# Looking through crystals of three elements for a given maximum zone-centre phonon frequency without LO shift

I am looking for a crystal among 13 crystals of three elements whose maximum zone-centre phonon frequency without LO shift is 1422.3 cm⁻¹, within 30.0 cm⁻¹. Each candidate is calculated in turn with PET-OMat-S in UPET.

Earlier calculations provide the mean nearest-neighbour distance for all candidates, listed here.

<table>
<tr><th>candidate</th><th>structure</th><th>mean nearest-neighbour distance (Å)</th></tr>
<tr><td>Cr5AlSi4</td><td>P4/mmm</td><td>2.5094</td></tr>
<tr><td>AlGa2Sb3</td><td>I-4m2</td><td>2.6930</td></tr>
<tr><td>Fe2NiPt</td><td>I4/mmm</td><td>2.5434</td></tr>
<tr><td>AlNiPt</td><td>P3m1</td><td>2.4922</td></tr>
<tr><td>Ni2Pd4Ge3</td><td>Amm2</td><td>2.4948</td></tr>
<tr><td>Nb2SeS</td><td>P-6m2</td><td>2.5624</td></tr>
<tr><td>SrHfH6</td><td>R-3m</td><td>2.0080</td></tr>
<tr><td>V3Cr3Ga2</td><td>Pmm2</td><td>2.4040</td></tr>
<tr><td>BaTiO3</td><td>cubic perovskite</td><td>2.1838</td></tr>
<tr><td>GePbC2</td><td>P3m1</td><td>2.0226</td></tr>
<tr><td>FeCoB</td><td>Amm2</td><td>2.1070</td></tr>
<tr><td>CoPtB2</td><td>P2_1/m</td><td>2.0374</td></tr>
<tr><td>Fe2Co3Pt</td><td>P-3m1</td><td>2.4527</td></tr>
</table>

For crystals of three elements, earlier results suggest that a larger mean nearest-neighbour distance mostly goes with a lower maximum zone-centre phonon frequency without LO shift, and the choice of candidates follows this. I start with AlNiPt, which gives 365.8 cm⁻¹. Below target. The next choice is SrHfH6, with a smaller mean nearest-neighbour distance of 2.0080 Å, giving 1415.5 cm⁻¹. So this is the crystal that fits the target of 1422.3 cm⁻¹. The search ends after two runs.